For In2AsP (I-42d), the strain along [001] under uniaxial stress was sought at which the volume per atom equalled 28.06 Å³ to within 0.01 Å³. The runs used PBE in the unnamed plane-wave code. Calculations could be carried out only at 0, +0.5, +1 and +1.5 %.

The first run, at 0 %, gave 27.98 Å³. The current value was too low, and stretching a crystal usually gives it more volume. Accordingly, +1 % was chosen as the next setting. Its run gave 28.06 Å³. The result lay close enough to the target of 28.06 Å³, so the search stopped here.